## A screen of crystals of space group P2_1/c by Young's modulus

Which of 11 crystals of space group P2_1/c has a Young's modulus of 70 GPa, within 2 GPa? This is answered by calculating the Young's modulus of one candidate at a time, with rVV10 in the unnamed code. Previous calculations provide the formation energy of each candidate. They are summarised in the table below.

| candidate | formation energy (eV/atom) |
|---|---|
| TeH3C4 | 0.1508 |
| Ge2SeS | -0.3448 |
| As2TeH4C | 0.5031 |
| PdSeS | -0.3007 |
| H2SeC4N | 0.0926 |
| H4C5 | -0.1016 |
| C5Br4 | 0.0623 |
| PbHCl2 | -0.6628 |
| ZnPb2H6 | 0.3289 |
| TeH4CN2 | -0.0871 |
| ZrSe2 | -1.2269 |

Among crystals of space group P2_1/c, earlier results suggest that the Young's modulus mostly falls as the formation energy rises. The search uses this to choose the next candidate.

First, ZnPb2H6 is calculated. Its Young's modulus is 24 GPa. That is below the target. The next candidate therefore has a lower formation energy: Ge2SeS, at -0.3448 eV/atom, which gives 41 GPa. To bring the result up, the search picks a crystal with a lower formation energy: ZrSe2 (-1.2269 eV/atom). It gives 70 GPa. This crystal fits the search, and no further candidates are needed.